Problem: at which strain along [100] under uniaxial stress does the volume per atom of Si4GeSn (Cm) reach 25.047 Å³, to within 0.020 Å³? This is answered by calculations with MACE-MPA-0 in MACE. The available settings are 0, +0.8, +1.6 and +2.4 %. Runs cannot be performed anywhere else.

We start at 0 % and obtain 24.739 Å³.

So far the result is too low, and stretching a crystal usually gives it more volume. This points to +0.8 %, where we obtain 24.843 Å³.

A linear estimate from the last two runs puts the target near +2.37 %. We take the closest setting, +2.4 %, and obtain 25.050 Å³.

The result agrees with the target of 25.047 Å³ within the tolerance, so no further runs are needed.